We look for the pressure that brings the lattice parameter c of AlRuSb2O6 (C2/m) to 7.6426 Å, with a tolerance of 0.0070 Å, using PET-OMat-S calculations in UPET. The runs are restricted to 0, 3, 6 and 12 GPa, and no other settings can be used.

We start at 0 GPa, which gives 7.6841 Å. The current value is too high, and pressure usually shortens the lattice parameters. This points towards 3 GPa, where the result is 7.6445 Å. The target of 7.6426 Å is met within the tolerance, and the search ends here.